Among 13 crystals of two elements, the search looks for one with a mean nearest-neighbour distance of 2.68 Å, within 0.03 Å. Each candidate is calculated separately with optB86b-vdW in VASP 6.6.1.

The mean atomic mass of each candidate is already known and is listed below.

| candidate | mean atomic mass (u) |
|---|---|
| ZrAl3 (I4/mmm) | 43.0 |
| NbPt2 (I4/mmm) | 161.0 |
| InSn (NiAs type) | 116.8 |
| InSe (C2/m) | 96.9 |
| BeS (wurtzite) | 20.5 |
| SiGe2 (I4_1/amd) | 57.8 |
| TaC (rock salt) | 96.5 |
| MgO (rock salt) | 20.2 |
| MoC (rock salt) | 54.0 |
| RhRu (P4/mmm) | 102.0 |
| Bi2Se3 (R3m) | 131.0 |
| SiGe (zinc blende) | 50.4 |
| SiC (NiAs type) | 20.0 |

The choice of candidate follows a trend from earlier results for crystals of two elements: where the mean atomic mass is higher, the mean nearest-neighbour distance is mostly larger as well.

1. First calculated is SiGe2. Its mean nearest-neighbour distance comes out as 2.43 Å.
2. With the value too low, TaC follows, with a higher mean atomic mass of 96.5 u. It yields 2.23 Å.
3. The result for TaC moved away from the target, against the rule of thumb, so mean atomic mass is not all that counts. The search continues. To raise the result, the search moves to a higher mean atomic mass, choosing NbPt2 (161.0 u). Its result is 2.75 Å.
4. With the value too high, Bi2Se3 follows, with a lower mean atomic mass of 131.0 u. It yields 2.92 Å.
5. The rule of thumb fails for Bi2Se3, whose result is further from the target. Other factors besides mean atomic mass play a part, and the search continues. Since the value is above the target, a crystal with a lower mean atomic mass is chosen next. This is RhRu, at 102.0 u, and it gives 2.67 Å.

This crystal is the one that was looked for, and the search ends after five runs.